The question was at which biaxial strain in the (001) plane the volume per atom of ZrTaC2 (Pmm2) would reach 11.518 Å³, within 0.020 Å³, and we answered it with PBEsol calculations in VASP. Only the settings -2.25, -1.5, -0.75 and 0 % are admissible for the calculations.

Our first try was at 0 %, which came out at 11.759 Å³. Since stretching a crystal usually gives it more volume, and our value was too high, we went to -0.75 % next. It came out at 11.634 Å³. Joining the last two results with a straight line pointed to about -1.45 % for the target. The run at -1.5 %, the nearest available setting, gave 11.512 Å³. So we had hit the target within the tolerance and stopped.